### Finding the strain along [100] under uniaxial stress that gives In3Cu4Sn (Pmm2) a chosen transverse strain

Our task is to find the strain along [100] under uniaxial stress at which In3Cu4Sn (Pmm2) has a transverse strain of −0.62 %, within 0.06 %. Calculations with PET-OMat-S, run in UPET, will answer it. We can carry out runs at -2, -1, +1 and +2 % and at no other settings.

The first run, at +1 %, gives −0.29 %.

So far the value is too high. Physics gives a clear hint here: a crystal that is stretched in one direction usually shrinks across it. Following that hint, we move to +2 % and obtain −0.59 %. This result lies within the tolerance, which completes the search.